For SrF2 (fluorite), the pressure giving a Young's modulus of 96.1 GPa within 0.9 GPa is located with PET-OMAD-S calculations in UPET 0.3.1. Calculations can be carried out only at 0, 3, 6 and 12 GPa.

The first run, at 0 GPa, gives 91.8 GPa. A result below the target was obtained at the very first setting, which lay at one end of the range. Only one direction was therefore left open, and 3 GPa was run next, giving 96.3 GPa. This result lies within the tolerance of the target value, so no further runs were made. An exact 96.1 GPa would correspond to about 2.87 GPa, as interpolated between the runs.